This entry looks for the strain along [001] under uniaxial stress at which ZnCdO2 (P4/mmm) has a density of 7.56 g/cm³, within 0.01 g/cm³. The runs use PBEsol in SIESTA. The settings that can be computed are 0, +1.2, +2.4 and +3.6 %.

At +1.2 %, the first result is 7.52 g/cm³. The last result was too low. The choice of the next setting follows from the fact that stretching a crystal usually lowers its density. That setting is 0 %. It yields 7.56 g/cm³. The result meets the target within the tolerance. No further runs are needed.